Search over biaxial strain in the (10-10) plane for Zr4C3N (R-3m). Target in-plane stress: 8.635 GPa within 0.900 GPa. Each run is a MACE-MPA-0 calculation in MACE 0.3.16. Calculations can be done for -1.6, -0.8, +0.8 and +1.6 % and for no other settings.

The search starts at -0.8 %, which gives -4.840 GPa.

The result is too low. From physics, more stretching needs more tensile stress. That points to +1.6 % as the next setting. +1.6 % gives 8.372 GPa.

This is within the tolerance. The search ends here.